We search 10 crystals of space group Cmmm that contain oxygen for one with a Debye temperature of 357.2 K to within 9.0 K, computing each candidate in turn with PET-MAD-S 1.6 in UPET 0.3.1.

Previous calculations provide the following values of volume per atom for the candidates:

| candidate | volume per atom (Å³) |
|---|---|
| CrW2O9 | 14.2 |
| GeSnO4 | 10.7 |
| HfTiW2O8 | 11.3 |
| TiWO4 | 10.8 |
| BiVO4 | 12.8 |
| InSbS2O2 | 17.4 |
| WMo2O9 | 14.9 |
| TiSO4 | 10.0 |
| W2TeO9 | 14.8 |
| NbInS2O2 | 16.5 |

For crystals of space group Cmmm that contain oxygen, a lower Debye temperature has mostly been found together with a larger volume per atom, and the selection relies on this.

For GeSnO4, the first candidate, the Debye temperature comes out as 638.1 K.

To lower the result, the search moves to a larger volume per atom with NbInS2O2 (16.5 Å³), which gives 419.7 K.

The result exceeds the target. We turn to InSbS2O2, whose volume per atom is larger at 17.4 Å³, and obtain 355.0 K.

The search concludes with this crystal, which matches the target.